The electronic permittivity of Al4GaAsP4 (R3m) depends on the pressure. We look for the pressure at which it equals 9.002, within 0.009. All runs use PBEsol in the unnamed code. Only the settings 0, 2, 4, 6 and 8 GPa are available for the calculations.

At 6 GPa, the calculation gives 8.845. The value falls short of the target. We do not yet know the direction of change, so a second run is made at 4 GPa. The result is 8.881. That step was in the right direction, but too short. The next run is at 2 GPa. It yields 8.929. A straight line through the last two runs reaches the target at about -1.0 GPa. The nearest available setting is 0 GPa. It gives 8.998. The value matches the target within the tolerance. The search is complete after four runs.